### Band gap among crystals that contain gallium

Using r2SCAN+D3(BJ) in GPAW 26.7.0, we calculate the band gap of 15 crystals that contain gallium one by one until we find a band gap of 1.535 eV within 0.070 eV. Before the calculations, all structures were relaxed with a different method, PBE+D3(BJ).

The mean atomic mass is already known for every candidate and is listed below.

| candidate | structure | mean atomic mass (u) |
|---|---|---|
| GaCuTeS | Pm | 73 |
| Ga2TeSe | P-6m2 | 87 |
| GaIn3Se4 | Pm | 91 |
| Ga4Te3Se2S | Cm | 85 |
| Ga2SeS | P3m1 | 63 |
| Ga2TeSe | R3m | 87 |
| Ga3InSe4 | P3m1 | 80 |
| Ga4SeS3 | P3m1 | 57 |
| GaInSe2 | Cm | 86 |
| GaN | zinc blende | 42 |
| Ga8Se7S | P3m1 | 71 |
| Ga2Tl2Se3S | P3m1 | 102 |
| GaHgTe2 | P-6m2 | 131 |
| GaS | P6_3mc | 51 |
| GaCuCl4 | P2/m | 46 |

In earlier work on crystals that contain gallium, crystals with a higher mean atomic mass mostly had a smaller band gap. We rely on this trend, within crystals that contain gallium, to pick the next candidate.

We start with GaIn3Se4 and obtain 0.704 eV. With the value too low, the next choice is Ga4SeS3, which has a lower mean atomic mass of 57 u and gives 1.704 eV. Drawing a straight line through the last two results, we expect the target at a mean atomic mass of roughly 63 u. We take Ga2SeS (63 u) and obtain 1.567 eV. The search ends here, since this is the crystal we wanted.